Selecting among crystals of two elements by their mean nearest-neighbour distance

Using PW91 in VASP, we went through 10 crystals of two elements one candidate at a time, looking for one with a mean nearest-neighbour distance of 2.4843 Å, within 0.0100 Å. The mean atomic mass is already known for every candidate and is listed below.

| candidate | mean atomic mass (u) |
|---|---|
| Al3Ni2 (P-3m1) | 39.67 |
| CoRh (CsCl type) | 80.92 |
| V3Sb (Pm-3n) | 68.65 |
| Ni2P (P-62m) | 49.45 |
| InAs (rock salt) | 94.87 |
| AlFe3 (Fm-3m) | 48.63 |
| IrMo (WC type) | 144.09 |
| AlNi (Pnma) | 42.84 |
| SiGe (zinc blende) | 50.36 |
| SiSn5 (P-3m1) | 103.61 |

We are guided by earlier results for crystals of two elements, in which a higher mean atomic mass mostly came with a larger mean nearest-neighbour distance.

For IrMo, the first candidate, we obtain 2.7628 Å. The result exceeds the target, which points to a lower mean atomic mass. We therefore take InAs (94.87 u) and obtain 2.8761 Å. Against expectation, the value for InAs moved away from the target, so the mean atomic mass is only part of the picture. We continue nonetheless. Being above the target, this calls for a candidate with a lower mean atomic mass. AlNi, at 42.84 u, gives 2.4632 Å. A linear estimate from the two latest results points to a mean atomic mass around 45.50 u, and AlFe3 (48.63 u) is the nearest candidate still left. It gives 2.4818 Å. This meets the target of 2.4843 Å within the tolerance, so the search ends with this crystal.